**Screening of films with (001) faces for a target ionisation energy**

Among 11 films with (001) faces, a crystal with an ionisation energy of 2.66 eV, within 0.10 eV, was sought. The ionisation energy was calculated for one candidate at a time with PBE in GPAW.

The table below lists the band gap of each candidate as known from earlier calculations.

| candidate | crystal structure | film | band gap (eV) |
|---|---|---|---|
| Ba2PbO4(001) | I4/mmm | 6.7 Å | 1.5 |
| AgBr(001) | rock salt | 14.6 Å | 0.8 |
| SiGeO4(001) | P2_1/c | 7.0 Å | 2.9 |
| Cs2CdF4(001) | I4/mmm | 7.4 Å | 4.0 |
| SnF2(001) | P4_12_12 | 19.3 Å | 3.3 |
| SrLaI4(001) | C2/c | 12.4 Å | 0.2 |
| Ge(001) | diamond | 11.5 Å, H-capped | 0.8 |
| TlI(001) | rock salt | 7.1 Å | 2.8 |
| SnSiO4(001) | P2_1 | 9.4 Å | 2.5 |
| Li2CO3(001) | C2/c | 8.7 Å | 5.2 |
| HfSnO4(001) | P2/c | 10.6 Å | 2.2 |

Among films with (001) faces, a larger band gap has mostly gone with a higher ionisation energy in earlier results, and the selection was made accordingly.

The first candidate is Li2CO3(001), with an ionisation energy of 5.83 eV. The value lies above the target. HfSnO4(001), whose band gap is smaller at 2.2 eV, was calculated next and gives 5.94 eV. Contrary to the expected trend, the result for HfSnO4(001) is further from the target. The band gap is therefore not all that counts. Further candidates were calculated. Since the value exceeds the target, SrLaI4(001) was taken next because of its smaller band gap of 0.2 eV. The result is 2.64 eV. This crystal meets the criterion, and the search stops here.